This search goes through 13 crystals of space group P6_3/mmc to find one with a transverse speed of sound of 2.3 km/s, within 0.1 km/s. Candidates are calculated one by one with MACE-MPA-0, using MACE 0.3.16. The table below lists the mean atomic mass of each candidate, which is already known.

```
candidate,mean atomic mass (u)
LuTaN2,96
Nb2BAs,68
ScZnTl,105
BaAl2P2,51
La2MgPb,127
VBeN2,22
SrInSn,107
EuPdSb,127
LaTiPb,131
V3AlC2,34
Ti2Al3C4,25
SrAlSn,78
PbBiO2,112
```

For crystals of space group P6_3/mmc, earlier results give a useful rule: when the mean atomic mass is higher, the transverse speed of sound is mostly lower. The choice below follows this rule. The first candidate is SrInSn. Its transverse speed of sound comes out as 2.0 km/s. Too low. Following the rule of thumb, we pick ScZnTl, with a lower mean atomic mass of 105 u. The result is 2.3 km/s. This result is within the tolerance, so this is the crystal being sought.